The objective was a density of 7.35 g/cm³ (tolerance 0.01 g/cm³) for TaAlO4 (Pbcn), adjusted through the biaxial strain in the (010) plane. Runs were done in MACE with MACE-MPA-0. Only the settings -1.6, -0.8, 0, +0.8 and +1.6 % were available for runs.

The first run, at 0 %, gave 7.28 g/cm³. The last result was too low. The next setting, -1.6 %, was chosen on the side indicated by the fact that stretching a crystal usually lowers its density. It gave 7.42 g/cm³. A straight line through the last two runs reached the target at about -0.80 %. The nearest available setting was -0.8 %, which gave 7.35 g/cm³. The result met the target of 7.35 g/cm³ within the tolerance, so no further runs were made.